The question is at which strain along [001] under uniaxial stress the mean nearest-neighbour distance of NaBF4 (Cmcm) reaches 1.5728 Å, within 0.0010 Å. We answer it with PBEsol calculations in VASP 6.6.1. In this protocol, the allowed settings are fixed to -1.2, 0, +1.2 and +2.4 %. Intermediate settings cannot be run.

At 0 %, the first calculation gives 1.5592 Å. Known from physics: stretching a crystal usually moves its atoms apart. With the current value too low, the search moves to +2.4 % and obtains 1.5722 Å. Since this value is within the tolerance, we stop here, after two runs.